Target: an electron affinity of 4.871 eV, within 0.070 eV. Candidates: 10 sheets that contain germanium. Method: LDA in CP2K, one candidate per run.

Earlier calculations provide the following values of band gap.

```
candidate          form  band gap (eV)
GeSn3Se8   single layer           0.40
Ge3Sb2O9       2 layers           3.46
GeO        single layer           2.10
TiGeO3     single layer           1.65
Ge2Bi2S5   single layer           0.59
Ge2Sb2S5   single layer           0.50
Ge8Te5Se3  single layer           0.72
Ge2Sb2Se5  single layer           0.50
GeAsSe         2 layers           1.71
CrGeTe3    single layer           0.30
```

For sheets that contain germanium, band gap and electron affinity mostly move in opposite directions in earlier results. A larger band gap therefore suggests a smaller electron affinity.

The search begins with TiGeO3, which gives 4.127 eV. Since the value is too low, we try Ge8Te5Se3. Its band gap of 0.72 eV is smaller. The result is 3.550 eV. The value for Ge8Te5Se3 moved away from the target. Thus band gap is not the only factor. We go on. Since the value is too low, we try CrGeTe3. Its band gap of 0.30 eV is smaller. The result is 4.861 eV. This crystal is the one sought, and the search stops.